So, for Hf3P2Se2S (Amm2), we're looking for the pressure where the lattice parameter a comes out at 3.5051 Å, within 0.0060 Å. Each run is a PET-OMat-S calculation in UPET. The runs available to us cover 0, 1.5, 3, 4.5 and 6 GPa, and nothing in between.

We start at 0 GPa and get 3.5707 Å.

We are too high at this point. The physics helps here: pressure usually shortens the lattice parameters. So we move to 3 GPa, and that gives 3.5074 Å.

Close enough to 3.5051 Å, and the search ends after two runs.